Target: a mean nearest-neighbour distance of 2.080 Å for LaGaO3 (R-3c), within 0.002 Å. The setting varied is biaxial strain in the (0001) plane, and the mean nearest-neighbour distance is calculated with r2SCAN using the unnamed code. Runs are available only at -1.2, 0, +1.2 and +2.4 %.

A first calculation at 0 % returns 2.066 Å. So far the value is too low, and stretching a crystal usually moves its atoms apart. On that basis +1.2 % is next. Outcome: 2.080 Å. Since this is within tolerance, the search ends after two runs.